We determine the biaxial strain in the (110) plane at which the in-plane stress of Na3CuO3 (P4_2/mnm) reaches 0.9 GPa to within 0.2 GPa, using PBEsol calculations performed with VASP 6.6.1. The available runs are restricted to settings of -1.5, -0.75, +0.75 and +1.5 %.

A first calculation is made at +1.5 %, giving 1.9 GPa. The value obtained so far is too high. Since more stretching needs more tensile stress, the next run used -0.75 %, which gave -1.0 GPa. The straight line through the preceding two runs meets the target at roughly +0.72 %. At the nearest available setting, +0.75 %, the result is 0.9 GPa. The value thus meets the target of 0.9 GPa within the stated tolerance, and the search ends here after three runs.